### Among crystals that contain oxygen: a crystal with a specified density

This brief searches 9 crystals that contain oxygen for a density of 6.147 g/cm³ within 0.100 g/cm³. Candidates are calculated one by one with PBE+D3 in Quantum ESPRESSO 7.5.

Known values of mean atomic mass for all candidates are as follows.

```
candidate  structure  mean atomic mass (u)
SnO2          rutile                    50
La2O3          P-3m1                    65
KZnCO3F        P-6m2                    26
GeO2          rutile                    35
AlCuO2      P6_3/mmc                    31
MgZnO2          R-3m                    30
RbZnCO3F       P-6m2                    33
Cu2O           Pn-3m                    48
BiClO         P4/nmm                    87
```

Earlier results suggest that, within crystals that contain oxygen, the density is mostly higher where the mean atomic mass is higher. This informs the next choice.

The search starts with AlCuO2, which gives 5.061 g/cm³. The result falls short, so a higher mean atomic mass is tried: Cu2O, at 48 u, gives 6.140 g/cm³. The result is close enough to the target, and the search among crystals stops here.